A lattice parameter b of 7.4895 Å, within 0.0030 Å, is targeted for In4PN3 (Pmm2) by varying the share of In replaced by Hg. All runs were made in VASP 6.6.1 with PBEsol. Only a fixed set of settings can be used for the runs, namely 0, 6.25, 12.5 and 25 %.

At 0 %, a value of 7.4260 Å is obtained. 12.5 % was taken next, giving 7.4900 Å. This follows because the first run, made at an extreme setting, was too low, so only settings on one side were left. The result is close enough to the target of 7.4895 Å, and two runs were needed in total.